**Tuning the strain normal to the plane of KMgF3 (cubic perovskite) by biaxial strain in the (110) plane**

Aim: to find the biaxial strain in the (110) plane at which the strain normal to the plane of KMgF3 (cubic perovskite) reaches -0.5 %, within 0.1 %. Method: SevenNet-l3i5+D3(BJ) calculations in SevenNet. The protocol allows calculations at -1, -0.5, +0.5 and +1 % and at no intermediate or further settings.

An initial run at +0.5 % returns -0.3 %. At this stage the result is too high, and a crystal that is stretched in a plane usually gets thinner across it. Setting +1 % is therefore run next. It gives -0.6 %. The result agrees with the target of -0.5 % to within the tolerance, so the search is complete after two runs. Interpolation between runs: exactly -0.5 % at about +0.833 %.